MgCN2 (R-3m): adjusting strain along [0001] under uniaxial stress to reach a given exciton binding energy

At what strain along [0001] under uniaxial stress does the exciton binding energy of MgCN2 (R-3m) reach 1.309 eV, within 0.020 eV? We answer this with G0W0+BSE calculations in VASP 6.6.1. Relaxation of the structures had been done with HSE06 ahead of these runs. We can carry out calculations at -3, -2, -1 and 0 %, and at no other settings.

A first calculation at -3 % yields 1.046 eV. The opening run used the end setting and fell short. Only one side of the range is left to try, so the next run uses -2 %, giving 1.176 eV. The last two points, joined by a straight line, meet the target at about -1.0 %. We used -1 %, the nearest setting, which gives 1.303 eV. That falls within the tolerance, which ends the search after three runs.